Here the task is to find which pressure gives LiBiO3 (R-3c) a minimum direct gap of 1.036 eV, within 0.010 eV, and PBEsol calculations in VASP do the work. We're limited here, because the only settings available for a run are 0, 2, 4 and 8 GPa.

We start at 0 GPa, which gives 0.813 eV. An extreme setting was tried first, and its value is too low. The search therefore moves to the remaining side, starting with 4 GPa, which yields 0.927 eV. Drawing a straight line through the last two points puts the target near 7.8 GPa, so we go to 8 GPa, the closest available setting, and get 1.034 eV. So we have hit the target of 1.036 eV within the tolerance, and it took three runs in total.

Putting it all in one place, the table shows the runs from above in the same order as they were carried out.

| pressure (GPa) | minimum direct gap (eV) |
|---|---|
| 0 | 0.813 |
| 4 | 0.927 |
| 8 | 1.034 |